This entry documents a search for the strain along [110] under uniaxial stress at which Ir (fcc) attains a Drude plasma energy of 10.73 eV (tolerance 0.01 eV), using LDA in Elk. Structural relaxation was carried out separately, with r2SCAN, before the properties were computed. Results exist for the settings -0.8, 0, +0.8 and +1.6 % only. Intermediate settings were not computed.

At 0 %, the initial calculation yields 10.64 eV. As the result falls short of the target and its dependence is not yet known, a further run is made at +1.6 %. It gives 10.57 eV. The direction of the last step was wrong, so -0.8 % is tried next, with a result of 10.72 eV. As the result falls within the tolerance, the search is complete.